### Finding the biaxial strain in the (001) plane for a target density in Al3NiCuRu3 (Amm2)

At which biaxial strain in the (001) plane does the density of Al3NiCuRu3 (Amm2) come to 8.288 g/cm³, within 0.008 g/cm³? This is answered with calculations in SIESTA, using PBEsol. We can run calculations at the following settings only: -0.5, 0, +0.5 and +1 %.

The search starts at 0 %. The result is 8.236 g/cm³. The current value is too low. From physics, stretching a crystal usually lowers its density. The search therefore moves to -0.5 %. This run gives 8.289 g/cm³. The result falls inside the tolerance. The search is complete.